Target: a band gap of 1.242 eV for GeSe (single layer), within 0.020 eV. Setting: biaxial strain in its plane. Method: PBE in GPAW. For this, the options are -2, -1, 0, +1 and +2 %, with nothing outside that list.

Run one is at −1 % and comes out at 0.959 eV. That is below the target, and a single run does not show which way to move, so a second run is made at 0 %. It gives 1.117 eV. The last two runs, joined by a straight line, suggest about +0.8 %. At +1 %, the nearest setting on offer, the result is 1.184 eV. Using a straight line through the two latest runs, the estimate is about +1.9 %. The nearest setting available is +2 %. Result: 1.250 eV. That is within tolerance of the target, so the search stops here after four runs.

Here are all the runs from above, in the order they were carried out.

| strain (%) | band gap (eV) |
|---|---|
| −1 | 0.959 |
| 0 | 1.117 |
| 1 | 1.184 |
| 2 | 1.250 |